The aim was to identify the strain along [001] under uniaxial stress at which Mg3N2O8 (P2_1/c) has a band gap of 5.191 eV, within 0.005 eV. To this end, PBE calculations were carried out with GPAW 26.7.0. The search is limited to the values -2, -1, 0, +1 and +2 %, at which calculations can be performed.

The first calculation, performed at 0 %, yielded 5.166 eV.

As the result fell short of the target and one run does not indicate the direction, a second calculation was performed at +1 %, yielding 5.138 eV.

A linear estimate based on the last two results places the target near -0.9 %. The closest available setting is -1 %, at which 5.189 eV was obtained.

Agreement within the tolerance was thereby reached after three runs, and the search was ended.